A search of crystals that contain tantalum by longitudinal speed of sound

Among 16 crystals that contain tantalum, I searched for one with a longitudinal speed of sound of 4.25 km/s, within 0.10 km/s. The calculations used MACE-MPA-0 in MACE, one candidate per run. Each candidate's mean atomic mass is already available. I list them below.

<table>
<tr><th>candidate</th><th>structure</th><th>mean atomic mass (u)</th></tr>
<tr><td>TaC</td><td>WC type</td><td>96.5</td></tr>
<tr><td>HfTaGe2</td><td>P4/mmm</td><td>126.2</td></tr>
<tr><td>TaW2Mo3C6</td><td>P3m1</td><td>75.7</td></tr>
<tr><td>LuTaO4</td><td>I-4m2</td><td>70.0</td></tr>
<tr><td>La5YTa2O14</td><td>C2/m</td><td>62.2</td></tr>
<tr><td>TaNbGe2</td><td>R-3m</td><td>104.8</td></tr>
<tr><td>TaNbW4</td><td>Cmme</td><td>168.2</td></tr>
<tr><td>TaNbCoRu5</td><td>Immm</td><td>104.8</td></tr>
<tr><td>ScTaGa2Pt2</td><td>Pmc2_1</td><td>125.9</td></tr>
<tr><td>Zr2HfTaN4</td><td>P-6m2</td><td>74.7</td></tr>
<tr><td>Ta3Cr5</td><td>P4/mmm</td><td>100.4</td></tr>
<tr><td>NaLiTa2O6</td><td>Pmm2</td><td>48.8</td></tr>
<tr><td>LuTaSi2O8</td><td>I-4m2</td><td>45.0</td></tr>
<tr><td>TiTaCo</td><td>P3m1</td><td>95.9</td></tr>
<tr><td>TaNb4C5</td><td>C2/m</td><td>61.3</td></tr>
<tr><td>TaAlW4Mo2</td><td>P4/mmm</td><td>141.9</td></tr>
</table>

Earlier results tell us something about crystals that contain tantalum. When the mean atomic mass is higher, the longitudinal speed of sound is mostly lower. I relied on that. The search began with LuTaO4. That gives 5.40 km/s. The result is above the target. I moved to a crystal with a higher mean atomic mass, TaNbGe2 with 104.8 u. It comes out at 4.75 km/s. The last two results, on a straight line, reach the target at a mean atomic mass near 131.6 u. Among the candidates left, HfTaGe2 is nearest with 126.2 u. It comes out at 4.21 km/s. That matches the target of 4.25 km/s. The search ends with this crystal, after three runs.